The aim here is a density of states near the Fermi level of 1.162 states/eV per atom for VNi2 (Immm), accurate to 0.040 states/eV per atom, and the setting to vary is the thickness of a film with (001) faces. All runs use r2SCAN in VASP. For the structures themselves we relied on a previous relaxation with PBEsol. We should keep in mind that runs can only be made at the following settings: 3.8, 7.5, 11.3 and 15 Å.

A first run at 7.5 Å yields 1.359 states/eV per atom.
The result lies above the target, and one run alone does not tell us the direction. At 3.8 Å we get 1.860 states/eV per atom.
We moved further from the target with that step. At 11.3 Å, on the opposite side, the result is 1.159 states/eV per atom.
This is within the tolerance, and the search is complete after three runs.